Target: a maximum zone-centre phonon frequency without LO shift of 414 cm⁻¹ for Al2SbP (R3m), within 1 cm⁻¹. Setting: biaxial strain in the (11-20) plane. Method: PET-OMAD-S in UPET. Runs can be done only at -2.4, -1.6, -0.8 and 0 %, and at no other settings.

First up is 0 %, giving 410 cm⁻¹.

Run one used an extreme setting, and its value was too low. That leaves settings on one side only, and −0.8 % comes next, giving 417 cm⁻¹. No setting hits the target. −0.8 % and 0 % are neighbouring settings whose results bracket 414 cm⁻¹, but neither is within tolerance. The closer one is −0.8 %, at 417 cm⁻¹, and a straight line between the two results crosses 414 cm⁻¹ at about −0.46 %.